The question is which thickness of a film with (110) faces brings the minimum direct gap of ZnO (zinc blende) to 3.00 eV, within 0.01 eV. It is answered with HSE06@PBE in GPAW. The crystal structures were relaxed with r2SCAN before these calculations. The data set covers 6.4, 8.1, 9.7 and 11.3 Å and no other settings.

The search begins at 9.7 Å, with a result of 2.78 eV.

This is too low. One run does not show which way to go, so a second run is made at 6.4 Å. It gives 3.00 eV. This is within the tolerance. The search ends here.